We look for the thickness of a film with (10-10) faces that brings the ionisation energy of LiCl (wurtzite) to 8.487 eV, with a tolerance of 0.004 eV, using HSE06 calculations in VASP. Each crystal structure was first relaxed with PBE, and the calculations were then performed on the relaxed structures. Calculations can only be run at the following settings: 3.4, 6.8, 10.2 and 13.6 Å.

Starting at 3.4 Å, we obtain 8.634 eV. At the extreme setting the value is too high. With no setting further out to try, the search has to continue on the opposite side, and 6.8 Å is the next candidate. Its result is 8.569 eV.

Not far enough yet, so the next run goes further, to 10.2 Å. The result is 8.498 eV. That moved the value the right way, though not far enough. Going further, to 13.6 Å, gives 8.489 eV. That is within the tolerance, so the search finishes after four runs.